# The lattice parameter b of Ge7TeSe6 (C2/m) as a function of pressure

For Ge7TeSe6 (C2/m), we need the pressure at which its lattice parameter b comes to 3.9584 Å within 0.0040 Å. We find it with MACE-MPA-0 runs in MACE. Runs can only be done at 0, 1.5, 3 and 4.5 GPa.

First, at 0 GPa: 4.0434 Å. It is known that pressure usually shortens the lattice parameters. As the current value is too high, the search moves to 3 GPa and obtains 3.9850 Å. From a straight line through the two latest results, the target should lie near 4.4 GPa. The closest setting, 4.5 GPa, gives 3.9586 Å. Since this falls within the tolerance, no further run is needed.